Here the question is which of 10 crystals that contain tin gives an effective hole mass of 0.354 mₑ. A deviation of 0.030 mₑ is allowed. The effective hole mass is calculated candidate by candidate, using GLLB-SC in GPAW 26.7.0. These calculations used fixed structures. They had been relaxed earlier with PBE.

Earlier calculations give the minimum direct gap of each candidate. The table lists them.

```
candidate,minimum direct gap (eV)
Si7GeSn2 (Cm),0.9
TiSn3O8 (Immm),3.9
BaAg2SnS4 (I222),2.0
Si9SnC2 (P3),1.6
Si4Sn (Cm),0.8
Si5Ge6Sn (P-4m2),0.6
Si3Ge3SnC (Cm),0.5
Si14GeSn (P-42m),0.6
Hf3SnO8 (P4/mmm),3.7
Ge4SnTe4S (Cm),0.7
```

For crystals that contain tin, earlier results link two properties. When the minimum direct gap is larger, the effective hole mass is mostly larger. The search follows this trend.

Start with Si7GeSn2. The calculation gives 0.176 mₑ.

Too low. The next candidate needs a larger minimum direct gap. That is Si9SnC2, at 1.6 eV. Its result is 0.344 mₑ.

That is close enough to 0.354 mₑ. So this crystal is the answer. It took two runs.